# The biaxial strain in the (001) plane at which SiGe (zinc blende) reaches a given in-plane stress

The runs below search for the biaxial strain in the (001) plane that gives SiGe (zinc blende) an in-plane stress of -0.663 GPa, allowing 0.200 GPa either way. They were done with PBEsol in the unnamed plane-wave code. The settings covered by the runs are -1, -0.5, +0.5 and +1 %. No other settings can be checked with this data.

A first run is made at -1 %. It gives -1.563 GPa. Because more stretching needs more tensile stress, a value that is too low tells us which side to search next. The next setting is -0.5 %, with a result of -0.768 GPa. This meets the target of -0.663 GPa within the tolerance. The search took two runs in total.